**On the biaxial strain in the (110) plane required for a prescribed Fermi velocity of HfN (rock salt)**

We determine the biaxial strain in the (110) plane at which the Fermi velocity of HfN (rock salt) reaches 11.042 ×10⁵ m/s to within 0.020 ×10⁵ m/s, using PBE+SOC calculations performed with GPAW. The geometries used here were obtained from an earlier relaxation with PBEsol. Calculations could be carried out only at -3.6, -2.4, -1.2 and 0 %.

We begin at 0 %, which gives 10.793 ×10⁵ m/s. A result that is too low at the outermost setting leaves only one direction open. The subsequent run therefore used -2.4 %, for which the value was 11.043 ×10⁵ m/s. The value thus meets the target of 11.042 ×10⁵ m/s within the stated tolerance, and the search ends here after two runs. An interpolation between the calculated points places exactly 11.042 ×10⁵ m/s at about -2.39 %.